Aim of this series: the biaxial strain in the (100) plane giving TaNbSb2 (Imm2) a strain normal to the plane of −1.845 % within 0.200 %, found from runs with PBEsol in VASP 6.6.1. The runs were limited to -1.6, -0.8, +0.8 and +1.6 %. No other settings were possible.

Run 1 was made at +0.8 % and gave −1.017 %.

Since the value was too high and a crystal that is stretched in a plane usually gets thinner across it, the setting was moved to +1.6 %. That run gave −1.917 %.

This result was close enough to the target of −1.845 %, within the tolerance, and the search was finished.

Between the runs, interpolation gave about +1.536 % as the setting for exactly −1.845 %.